**Value of the share of B replaced by Al for a chosen density in BAs (zinc blende)**

The density of BAs (zinc blende) should reach 3.85 g/cm³, within 0.08 g/cm³. The share of B replaced by Al needed for this is found from PBE calculations in VASP. Calculations are available only at the following settings: 0, 25, 50, 75 and 100 %.

Starting at 50 %, the value comes out as 4.20 g/cm³. This is too high, and one run does not show which way to go. A second run at 25 % gives 4.57 g/cm³. Drawing a straight line through the last two results puts the target near 74 %. At 75 %, the nearest setting, the value is 3.88 g/cm³. The result meets the target of 3.85 g/cm³ within the tolerance, so no further run is needed. The search took three runs.